The question here is which of 15 crystals that contain indium has a maximum zone-centre phonon frequency without LO shift of 773 cm⁻¹, within 30 cm⁻¹. We calculate the maximum zone-centre phonon frequency without LO shift for one candidate at a time with PBE in VASP. We start from the mean nearest-neighbour distance of the candidates, which earlier calculations have already provided.

\begin{tabular}{lr}
\hline
candidate & mean nearest-neighbour distance (Å) \\
\hline
TaInO4 (Cmmm) & 2.02 \\
GaIn2SbAs2 (P3m1) & 2.66 \\
La3InN (Pm-3m) & 2.78 \\
In3Ni (P4/mmm) & 2.85 \\
LiInTl2F6 (Fm-3m) & 2.31 \\
ScAl2InN4 (Pmm2) & 1.98 \\
AlInAs2 (R3m) & 2.53 \\
BaNaIn3P4 (P-43m) & 2.69 \\
Sc2GaInS6 (P-3m1) & 2.54 \\
In2BAs2P (I-4m2) & 2.39 \\
Mg2MnIn (Heusler) & 2.97 \\
In4SbP3 (P-43m) & 2.64 \\
Al3InN4 (P3m1) & 1.92 \\
InAg (CsCl type) & 3.04 \\
Sc3InN4 (Pmm2) & 2.15 \\
\hline
\end{tabular}

For crystals that contain indium, earlier results suggest that the mean nearest-neighbour distance and the maximum zone-centre phonon frequency without LO shift tend to move in opposite directions: a larger mean nearest-neighbour distance mostly means a lower maximum zone-centre phonon frequency without LO shift. That guides which candidate to try.

First up is La3InN, with a maximum zone-centre phonon frequency without LO shift of 291 cm⁻¹.

Since that falls short, we go for a smaller mean nearest-neighbour distance. ScAl2InN4, with a mean nearest-neighbour distance of 1.98 Å, gives 692 cm⁻¹.

That is too low. The next candidate, Al3InN4, has a smaller mean nearest-neighbour distance (1.92 Å) and gives 793 cm⁻¹.

This is close enough to the target of 773 cm⁻¹, so the search ends with this crystal after three runs.